**A screen of crystals of four elements by longitudinal speed of sound**

The target is a longitudinal speed of sound of 2.423 km/s, within 0.100 km/s. There are 15 crystals of four elements to choose from. Candidates are calculated one by one, using MACE-MPA-0 in MACE. No calculation is needed for the mean atomic mass. It is known for every candidate, as listed.

| candidate | structure | mean atomic mass (u) |
|---|---|---|
| HfTaMoSi6 | P2 | 69.32 |
| Zr6FeTeS | P-6 | 84.76 |
| CaCdAsI | Pmm2 | 88.58 |
| Ba2SrHf3O9 | P4/mmm | 69.45 |
| KCa4AsO3 | P-6m2 | 35.81 |
| Mg8Te3Se2S3 | Pm | 51.96 |
| K4AgAuBi2 | C2/m | 109.90 |
| Ba2SrTi3O9 | P3m1 | 43.32 |
| GaIn3As2N2 | P3m1 | 74.01 |
| In2CdTe2Se2 | Ama2 | 107.88 |
| Hf2NbWO8 | P1 | 63.48 |
| Cu6SbAsSe8 | Amm2 | 75.61 |
| Ta2Cr2CN3 | C2/m | 64.99 |
| BaZr2SnO6 | Cmcm | 53.45 |
| NbIrRu2O8 | Imm2 | 51.27 |

The choice is guided by earlier results. In crystals of four elements, the mean atomic mass and the longitudinal speed of sound mostly move in opposite directions. A higher mean atomic mass points to a lower longitudinal speed of sound.

The first candidate is Mg8Te3Se2S3. Its longitudinal speed of sound comes out at 4.717 km/s. That is too high. So the next crystal should have a higher mean atomic mass. The choice is Zr6FeTeS, with a mean atomic mass of 84.76 u. It gives 5.175 km/s. Zr6FeTeS shows the limits of the guide. Its result is further from the target. The mean atomic mass does not explain everything. The search goes on. To bring the value down, the search turns to K4AgAuBi2, which has a higher mean atomic mass of 109.90 u. Its result is 2.412 km/s. That is close enough to 2.423 km/s. So this crystal is the answer. It took three runs.